For AlN (wurtzite), the aim is a shear modulus of 78.16 GPa within 8.00 GPa. The share of N replaced by P is varied, and each setting is calculated with PET-OMAD-S in UPET 0.3.1. Only the settings 0, 16.7, 66.7, 83.3 and 100 % were available for the runs.

Starting at 66.7 %, we obtain 52.94 GPa. That result is too low. To see which direction raises it, a second run is made at 0 %, giving 117.05 GPa. Drawing a straight line through the two most recent points gives roughly 40 % for the target. The closest setting we can use is 16.7 %, and it yields 92.93 GPa. No setting among those available is within the tolerance. The results for the neighbouring settings 16.7 % and 66.7 % enclose the target of 78.16 GPa, and the nearer one is 16.7 % with 92.93 GPa. If the result varies linearly between them, the target corresponds to about 35 %.